**GeSe (single layer): the biaxial strain in its plane needed for a wanted minimum direct gap**

The aim is to find the biaxial strain in its plane at which GeSe (single layer) has a minimum direct gap of 1.266 eV, to within 0.010 eV. I use PBE in CP2K. I can run calculations only at the following settings: -1, 0, +1 and +2 %.

The first run, at 0 %, gives 1.127 eV. The value falls short of the target. With only one run I cannot tell which way to go, so I try −1 %, which gives 1.054 eV. A linear estimate from the two latest runs gives about +1.9 %. The closest setting I can use is +2 %. It gives 1.263 eV. The value is close enough to 1.266 eV, so I end the search after three runs.